Locating the share of Zr replaced by Hf at which Zr3TiO8 (P-43m) reaches a target static permittivity

The aim is to find the share of Zr replaced by Hf that brings the static permittivity of Zr3TiO8 (P-43m) to 32.64, within 0.03. We answer this with PBE in VASP 6.6.1. The available settings are limited to 0, 33.3, 66.7 and 100 %.

At 100 %, the first calculation yields 31.52.

Because the first run already sits at the end of the available range and its result is too low, the search continues on the one remaining side with 66.7 %, which yields 32.22.

The last two runs define a straight line that meets the target at about 47 %. We therefore calculate at 33.3 %, the nearest option, which gives 32.55.

A further step in the same direction, to 0 %, gives 32.63.

This satisfies the tolerance, and the search concludes.